We want to find the pressure at which Ag5Br4F (I4/mmm) has a volume per atom of 21.3 Å³, to within 0.1 Å³. The calculations use PET-MAD-S 1.6 in UPET. In this set of calculations, runs are possible at 0, 1.5, 3 and 6 GPa and nowhere in between.

We start at 3 GPa and get 22.3 Å³. The current value is too high. From physics, pressure lowers the volume per atom, so the search moves on to 6 GPa. The result is 21.3 Å³. This is within the tolerance, and no further runs are needed.